## Worked example: searching crystals of space group P-6m2 that contain carbon for a target maximum zone-centre phonon frequency without LO shift

We are looking for a maximum zone-centre phonon frequency without LO shift of 610.1 cm⁻¹, within 5.0 cm⁻¹, among 12 crystals of space group P-6m2 that contain carbon. The maximum zone-centre phonon frequency without LO shift is calculated for one crystal at a time, with PET-OMat-S in UPET. For each candidate, the bulk modulus is known from earlier calculations and is shown in the table.

```
candidate  bulk modulus (GPa)
V2CN                   246.68
Ta2NbCN2               311.87
Li6CS                   39.12
ZrNb4C2N3              265.93
W2MoC3                 366.04
KAgMo2C2               103.48
Hf4AlInC2              132.05
TiTa2CN2               283.38
NbRu4MoC6              316.43
ZrTaInC                136.17
Ti4ZnGaC2              121.55
Li6SeC                  35.75
```

Earlier results for crystals of space group P-6m2 that contain carbon show that those with a higher bulk modulus mostly have a higher maximum zone-centre phonon frequency without LO shift. We use this to guide the choice.

First up is Li6SeC, with a result of 559.8 cm⁻¹. Since the result is too low, ZrTaInC comes next. Its bulk modulus of 136.17 GPa is higher. The calculation gives 621.0 cm⁻¹. The last two results define a straight line that meets the target at a bulk modulus of around 118.28 GPa. The nearest remaining crystal is Ti4ZnGaC2 (121.55 GPa), which gives 639.9 cm⁻¹. So Ti4ZnGaC2 did not behave as the rule of thumb predicts. The bulk modulus does not tell the whole story, but we continue the search. Since the result exceeds the target, the next candidate has a lower bulk modulus. This is Li6CS (39.12 GPa), which gives 561.2 cm⁻¹. A straight line through the last two results puts the target at a bulk modulus of about 90.34 GPa. Of the remaining candidates, KAgMo2C2 comes nearest (103.48 GPa), and it gives 612.7 cm⁻¹. This crystal meets the target, and we have found it after five runs.